I looked for the pressure at which the band gap of RbLuAsI (R3m) comes to 2.40 eV, within 0.01 eV, using SCAN in VASP 6.6.1. We can only run the calculations at 0, 1, 2 and 4 GPa.

Run one, at 2 GPa: 2.33 eV.

Since the result is too low and a single run shows no direction, I ran 4 GPa next. It gives 2.19 eV.

The last two runs give a linear estimate of about 1.0 GPa. The next run is at 1 GPa, the nearest setting, and gives 2.40 eV.

That is within the tolerance of the target, so the search ends here.